Runs with PET-OMAD-S+D3(BJ) in UPET 0.3.1 are made on 15 crystals of space group Pm that contain selenium, one candidate at a time, to find one with a formation energy of -0.473 eV/atom to within 0.020 eV/atom.

Known values of mean atomic mass for all candidates:

```
candidate,mean atomic mass (u)
MoTeSe,101
Bi4Sb4Te6Se5S,126
MgZn2CdSe4,73
ZnCd3Te2Se2,102
W2Mo2TeSe7,103
Mo4Te2Se5S,89
WMoSe2S2,84
Mo4TeSe4S3,77
BiSb3Te4Se2,124
W2Mo2Te5SeS2,112
Mo4Te3Se2S3,85
W4Se3S5,94
W2Mo2SeS7,72
Bi4Sb4Te6Se3S3,121
Bi4SeS5,108
```

Previous results suggest that, for crystals of space group Pm that contain selenium, the formation energy is mostly higher where the mean atomic mass is higher. Candidates are picked with this in mind.

Starting with MgZn2CdSe4: -0.693 eV/atom. The value falls short, so we pick Mo4Te2Se5S, with a higher mean atomic mass of 89 u. Result: -0.617 eV/atom. A straight line through the last two results puts the target at a mean atomic mass of about 119 u. Of those left, Bi4Sb4Te6Se3S3 (121 u) is nearest, and it gives -0.285 eV/atom. On a straight line through the last two results, the target would lie at a mean atomic mass of roughly 103 u. Among the remaining candidates W2Mo2TeSe7 comes closest, with 103 u. It gives -0.564 eV/atom. The last two results, joined by a straight line, point to a mean atomic mass of about 109 u. Running Bi4SeS5 (108 u), the nearest remaining, gives -0.489 eV/atom. This is the crystal we were looking for, so the search stops here.